Screening crystals of space group Cm for a set value of density of states near the Fermi level

Using LDA in Quantum ESPRESSO, we calculate the density of states near the Fermi level of 11 crystals of space group Cm one by one until one reaches 0.59 states/eV per atom within 0.03 states/eV per atom.

Earlier calculations have already provided the mean nearest-neighbour distance of every candidate:

| candidate | mean nearest-neighbour distance (Å) |
|---|---|
| Rh5Mo | 2.63 |
| Fe2NiPdPt2 | 2.59 |
| TaNb3C2N2 | 2.08 |
| Pt5Mo | 2.70 |
| Ru5Mo | 2.62 |
| Ti3Cr3S | 2.27 |
| Zr3HfC2N2 | 2.27 |
| WMoC2S2 | 1.88 |
| Pt2TeSeS2 | 2.45 |
| Cu5Mo | 2.47 |
| V2CoSe2S2 | 2.29 |

In earlier results for crystals of space group Cm, the density of states near the Fermi level is mostly higher where the mean nearest-neighbour distance is larger. This is used to pick candidates. Starting with Ru5Mo, we obtain a density of states near the Fermi level of 0.82 states/eV per atom. Above target. The next candidate, Pt2TeSeS2, has a smaller mean nearest-neighbour distance of 2.45 Å and gives 0.24 states/eV per atom. A linear estimate from the last two results places the target near a mean nearest-neighbour distance of 2.55 Å. The closest remaining candidate is Fe2NiPdPt2, at 2.59 Å, which gives 0.93 states/eV per atom. A straight line through the last two results meets the target at a mean nearest-neighbour distance of about 2.52 Å, so we calculate Cu5Mo, the nearest remaining at 2.47 Å, and get 0.58 states/eV per atom. With the target, 0.59 states/eV per atom, met, this is the crystal sought. The search ends after four runs.